Searching among films that contain magnesium for a given ionisation energy

This section seeks, among 10 films that contain magnesium, a crystal whose ionisation energy equals 8.83 eV to within 0.08 eV, with each candidate calculated in turn using PBE as implemented in ABINIT. Earlier calculations have already provided the band gap for every candidate, and these values are collected below.

```
candidate        crystal structure                     film  band gap (eV)
MgZnF4(100)                P-42_1m                    7.1 Å           4.58
CaMgS2(001)                      –  10 Å, Ca at the surface           2.60
MgCdS2(001)                      –  10 Å, Cd at the surface           0.35
MgAlGaO4(11-20)                R3m                    7.9 Å           2.36
MgS(001)                         –  10 Å, Mg at the surface           2.91
MgZnS2(001)                      –  10 Å, Zn at the surface           0.39
MgTe(10-10)               wurtzite                   12.0 Å           2.43
Mg2AsI(11-20)                  R3m                    4.5 Å           1.90
CaMgF4(010)                   Cmmm                    3.6 Å           3.72
MgO(110)                 rock salt                    9.0 Å           2.05
```

Among films that contain magnesium, a larger band gap has mostly gone together with a higher ionisation energy in earlier results, which provides a guide for the search.

The first crystal calculated is CaMgF4(010), which gives 6.78 eV.

Since this is too low, a crystal with a larger band gap is taken next: MgZnF4(100), with a band gap of 4.58 eV, which gives 8.86 eV.

This crystal is therefore the one that was sought, and the search ends here.